## Finding the shear strain between [110] and [001] at which ZnTe (zinc blende) reaches a target minimum direct gap

At what shear strain between [110] and [001] does ZnTe (zinc blende) reach a minimum direct gap of 2.614 eV, within 0.007 eV? Calculations with HISS in the unnamed code can answer that, as follows. Only the following settings can be run: 0, +1.2, +2.4 and +3.6 %.

A first run at 0 % comes out at 2.655 eV.

The first run used a setting at one end of the range, and its value came out too high. That leaves only the settings on one side, so the next run uses +2.4 %. It gives 2.564 eV.

Drawing a straight line through the last two points puts the target near +1.1 %. I used +1.2 %, the closest available setting, and got 2.611 eV.

That falls within the tolerance around the target, which ends the search.